We search 8 sheets that contain platinum for an ionisation energy of 5.148 eV, allowing a tolerance of 0.050 eV. Each candidate is treated individually with the unnamed code at the PBE+D3(BJ) level.

The following table gives the band gap of the candidates, taken from previous calculations.

```
candidate	form	band gap (eV)
PtS2	single layer	1.8
PtSe2	2 layers	0.2
PtSn2Se2S4	2 layers	1.0
PdPtCl4	2 layers	1.1
HfPt2S6	2 layers	1.0
Hf4PtSe2S8	single layer	0.9
Pt3Se4S2	2 layers	0.4
HfPt2Se6	single layer	0.7
```

As earlier results for sheets that contain platinum show, candidates whose band gap is larger usually have an ionisation energy that is higher as well. The search is steered by this trend.

1. We begin with PdPtCl4, for which the ionisation energy comes out as 6.302 eV.
2. This result is too high, so a crystal with a smaller band gap is chosen next: PtSe2, with a band gap of 0.2 eV. It gives 4.798 eV.
3. The linear estimate based on the preceding two results gives a band gap of roughly 0.4 eV. We therefore calculate Pt3Se4S2 (0.4 eV), the closest remaining candidate, and obtain 5.008 eV.
4. The result being too low, the search proceeds to HfPt2Se6, whose band gap of 0.7 eV is larger. It returns 5.152 eV.

Its result meets the target of 5.148 eV, so this is the crystal that was looked for.